# Looking through crystals that contain oxygen for a target value of minimum direct gap

Question: which of 11 crystals that contain oxygen has a minimum direct gap of 1.15 eV, within 0.09 eV? The minimum direct gap is calculated for one candidate at a time, with PBE in ABINIT 10.8.3. Earlier calculations give the formation energy of each candidate:

| candidate | formation energy (eV/atom) |
|---|---|
| Sc2ZnO4 (spinel) | -2.90 |
| SrTiO3 (cubic perovskite) | -3.14 |
| ZnIn2O4 (spinel) | -1.47 |
| LiV2HO6 (R3) | -1.89 |
| CsLiTa2O6 (Pmm2) | -2.59 |
| AlCuO2 (P6_3/mmc) | -2.03 |
| Li4ZrS3O (Cmc2_1) | -1.62 |
| Sr2ZrHfO6 (I4/m) | -3.29 |
| SiGeSn2O8 (I-4) | -1.70 |
| TaAlO4 (I4_1/a) | -2.84 |
| TiWBi2O8 (C2) | -1.98 |

Choice of candidate uses a trend from earlier results: among crystals that contain oxygen, those with a higher formation energy mostly have a smaller minimum direct gap. Run 1 is SiGeSn2O8. Result: 1.39 eV. To bring the value down, ZnIn2O4 is chosen (formation energy -1.47 eV/atom, higher). Result: 1.20 eV. It meets the target of 1.15 eV. This is the crystal sought.